Using B3LYP in VASP 6.6.1, candidates among 13 crystals that contain silicon are calculated one by one until one has a minimum direct gap within 0.3 eV of 6.7 eV. All structures come from an earlier relaxation with r2SCAN, a different method.

The mean atomic mass of each candidate is already known:

```
candidate	structure	mean atomic mass (u)
SiGeO4	P2_1	27
SiS2	I-42d	31
HfTi2SiO8	Pmmm	36
SiGe5N8	Pm	36
SiO2	P6_222	20
TiSiC2	Pmc2_1	25
HfSiC2	Pmc2_1	58
Si5Ge	P3m1	36
Zn2SiGeAs4	Pc	66
SiCO4	P2_1	17
Si3SnO8	Pmmm	28
Sc2Si2O7	C2/m	23
Cu2HgSiTe4	I-42m	108
```

For crystals that contain silicon, earlier results suggest that a higher mean atomic mass mostly comes with a smaller minimum direct gap. The candidates are picked with this in mind. The search begins with Si3SnO8, which gives 5.5 eV. The result lies below the target, so SiCO4, whose mean atomic mass is lower at 17 u, is tried. It gives 8.9 eV. Too high. Next is SiGeO4, chosen for its higher mean atomic mass of 27 u, and it gives 6.7 eV. The search therefore ends here, after three runs, with the crystal that reaches 6.7 eV.